Search over biaxial strain in the (10-10) plane for the band gap of Mg4SiGeO8 (P3m1)

Which biaxial strain in the (10-10) plane brings the band gap of Mg4SiGeO8 (P3m1) to 3.94 eV, within 0.01 eV? PBEsol calculations in GPAW are made at several settings to find out. Runs are available only at 0, +0.75, +1.5 and +2.25 %.

At +0.75 %, the first result is 3.87 eV.

With the result too low and only one run so far, a second is made at 0 %: 3.94 eV. This meets the target of 3.94 eV within the tolerance, and the search stops after two runs.